Tuning the shortest interatomic distance of GaAs (zinc blende) by biaxial strain in the plane normal to [001]

The question is which biaxial strain in the plane normal to [001] gives GaAs (zinc blende) a shortest interatomic distance of 2.448 Å, allowing a deviation of 0.002 Å. I answer it with the unnamed code, at the r2SCAN level. The available settings are limited to -2.23, -0.84, 0, +0.44, +0.99 and +2.5 %. No other settings can be run.

At 0 % the result is 2.453 Å. I next try -2.23 %, because the current value is too high and stretching a crystal usually moves its atoms apart. The run gives 2.433 Å. The linear estimate through the last two points is -0.56 %. Taking the nearest available setting, -0.84 %, I obtain 2.445 Å. I end the search without a match. Between -0.84 % and 0 %, two neighbouring settings, the result passes 2.448 Å, yet both fall outside the tolerance. Of the two, -0.84 % comes closest with 2.445 Å. Interpolating linearly, I place the target at about -0.52 %.